# Finding a crystal with a set band gap among crystals that contain selenium

I search 12 crystals that contain selenium for a band gap of 0.33 eV ± 0.05 eV, calculating one candidate after another with PBE+D3 in VASP. Structures had been relaxed with PBE+D3(BJ) prior to these runs.

Each candidate's mean atomic mass is known in advance. The table gives it.

\begin{tabular}{lr}
\hline
candidate & mean atomic mass (u) \\
\hline
Al2SeS (P6\_3mc) & 41 \\
Ga4SeS3 (P3m1) & 57 \\
BiSbTe2Se (R3m) & 133 \\
BiSbSe3 (Cm) & 114 \\
GaTlTeSe (R3m) & 120 \\
GeSnSe4 (P2/m) & 85 \\
MgSbSe3 (R-3) & 77 \\
SnSe2 (CdI2 type) & 92 \\
GeSnSe2S2 (Pm) & 69 \\
Bi2Se (P-3m1) & 166 \\
GeSeS (P3m1) & 61 \\
Ga6Se5S (Cm) & 70 \\
\hline
\end{tabular}

Among crystals that contain selenium, a higher mean atomic mass has mostly gone with a smaller band gap in earlier results. This guides which candidate I try next.

First, Ga4SeS3: 1.33 eV. Too high. I pick BiSbTe2Se, with a higher mean atomic mass of 133 u, and get 0.21 eV. Fitting a straight line to the last two results gives a mean atomic mass of about 125 u. The nearest candidate left is GaTlTeSe, at 120 u, which gives 0.00 eV. Against the rule of thumb, GaTlTeSe moved the value away from the target. The mean atomic mass does not decide everything. Since the value falls short, I move to a lower mean atomic mass and choose SnSe2 (92 u). The result is 0.33 eV. This crystal fits the requirement. Search complete.